The aim is to find the biaxial strain in the (010) plane at which CaMgH4 (P2_1/m) has a maximum zone-centre phonon frequency without LO shift of 1384 cm⁻¹, within 1 cm⁻¹. Each run is a PET-OMat-S calculation in UPET 0.3.1. A run can be set up at -2.25, -1.5, -0.75 and 0 %, but not at any other setting.

The first setting is 0 %, and it gives 1390 cm⁻¹.

The first run used a setting at one end of the range, and its result was too high. Only settings on one side of it remain. The next run uses -1.5 % and gives 1377 cm⁻¹.

A straight line through the last two runs reaches the target at about -0.69 %. The nearest available setting is -0.75 %, which gives 1384 cm⁻¹.

That lies within the tolerance around the target of 1384 cm⁻¹. The search stops here.